At what share of Si replaced by Al does HfTi3Si4 (Pm) reach a density of states near the Fermi level of 0.476 states/eV per atom, within 0.006 states/eV per atom? I addressed this with a series of r2SCAN calculations in VASP. Calculations can be carried out only at the following settings: 0, 6.25, 12.5 and 25 %.

The first run, at 0 %, gave 0.352 states/eV per atom. My first run, at an end of the range of settings, fell short of the target. With every remaining setting on one side of it, I continued with 6.25 % and obtained 0.377 states/eV per atom. From a linear estimate through the last two points, the target should lie at roughly 31.0 %. I chose 25 % as the nearest available setting, which gave 0.472 states/eV per atom. This is close enough to 0.476 states/eV per atom to fall within the tolerance, so no further runs were needed.